Biaxial strain in the (11-20) plane as a control on the band gap of AlP (wurtzite)

We search for the biaxial strain in the (11-20) plane that brings the band gap of AlP (wurtzite) to 2.915 eV, with a tolerance of 0.050 eV. Each run uses PBE0@PBE in GPAW. Structure relaxation was done separately, with r2SCAN, before these runs. The calculations can be set up for the following settings and no others: -3.6, -2.4, -1.2 and 0 %.

At -3.6 %, the first calculation yields 2.554 eV. The first result, taken at an end of the range, was too low. This leaves only one direction open. Running with -2.4 % gives 2.818 eV. The step helped but was too small. At -1.2 % the result is 3.077 eV. The search ends without a setting inside the tolerance. The results for -2.4 % and -1.2 %, which are neighbours, enclose the target of 2.915 eV. Of these, -2.4 % comes closest with 2.818 eV. Drawing a straight line between them gives about -2.0 % for the target.